**Selection by minimum direct gap among crystals of three elements**

Target: a minimum direct gap of 9.266 eV within 0.300 eV, among 13 crystals of three elements. Each candidate is calculated in turn with PBE0@PBE in GPAW. All calculations use structures relaxed earlier with r2SCAN.

Known mean atomic mass of the candidates:

| candidate | mean atomic mass (u) |
|---|---|
| SiCO4 (P2_1) | 17.35 |
| Al5Ga3N8 (Pm) | 28.51 |
| HfSiO4 (I4_1/amd) | 45.10 |
| LiAgCl2 (R-3m) | 46.43 |
| GaBAs2 (R3m) | 57.59 |
| NaNbO3 (R3c) | 32.78 |
| ZnSnO3 (R-3) | 46.42 |
| Sn2TeS3 (C2) | 76.87 |
| Rb2SnBr6 (Fm-3m) | 85.45 |
| ZrHf3O8 (Amm2) | 62.89 |
| BaSnO3 (cubic perovskite) | 60.81 |
| Ge6TeSe5 (Cm) | 79.85 |
| B5Sb3As2 (Imm2) | 56.92 |

In earlier results for crystals of three elements, the minimum direct gap is mostly smaller where the mean atomic mass is higher. Candidates are chosen accordingly. B5Sb3As2 comes first and gives 1.982 eV. Too low. Next is SiCO4, whose mean atomic mass is lower at 17.35 u, giving 9.464 eV. This crystal meets the target 9.266 eV within the tolerance and ends the search after two runs.